In this exercise, the longitudinal speed of sound of 13 crystals of four elements is calculated one candidate at a time, using PBE+D3(BJ) in SIESTA, until one comes within 0.1 km/s of 4.4 km/s.

Earlier calculations have already provided the mean nearest-neighbour distance for all the candidates, which are listed here.

```
candidate,mean nearest-neighbour distance (Å)
Sr2InSbO6 (P4/mmm),2.182
KSr2AsCl2 (P-6m2),3.107
InBAsP (R3m),2.156
Ba2LaSbO6 (C2/m),2.217
ZnIn4HgS8 (F-43m),2.507
KAgSiF6 (F-43m),1.944
ZnCdHgS3 (P3m1),2.454
CsSnI2Cl (Pmmm),3.193
Cs2CdCl2F2 (I4/mmm),2.491
KAgGeF6 (F-43m),2.049
ZnCdHgSe3 (P3m1),2.581
KAgSnF6 (F-43m),2.190
Ga4SbAsP2 (P-42m),2.448
```

To guide the choice, we rely on earlier results for crystals of four elements: where the mean nearest-neighbour distance is larger, the longitudinal speed of sound is mostly lower.

1. First, ZnCdHgSe3 is calculated, giving a longitudinal speed of sound of 3.4 km/s.
2. Too low. A smaller mean nearest-neighbour distance should help, so InBAsP is next, with a mean nearest-neighbour distance of 2.156 Å. It gives 5.4 km/s.
3. A straight line through the last two results puts the target at a mean nearest-neighbour distance of about 2.369 Å. Of the remaining candidates, Ga4SbAsP2 comes nearest (2.448 Å), and it gives 5.1 km/s.
4. The result is above the target, so we move to a crystal with a larger mean nearest-neighbour distance. We choose ZnIn4HgS8 (2.507 Å), which gives 4.3 km/s.

As this falls within the tolerance, the search ends with this crystal, after four runs in total.